### Which biaxial strain in the (001) plane gives SiC2N4 (Pn-3m) the required volume per atom

r2SCAN calculations in VASP locate the biaxial strain in the (001) plane that gives SiC2N4 (Pn-3m) a volume per atom of 20.90 Å³, within 0.01 Å³. We can run calculations only at 0, +1, +2 and +3 %.

A first calculation at 0 % returns 20.93 Å³.
The search opens at the extreme end of the range, and the result there is too high. That leaves settings on one side only. We run +2 % next and obtain 20.80 Å³.
With the target bracketed by 0 % and +2 %, the next setting is +1 %. It returns 20.90 Å³.
This is close enough to 20.90 Å³ to meet the tolerance, so no further runs follow.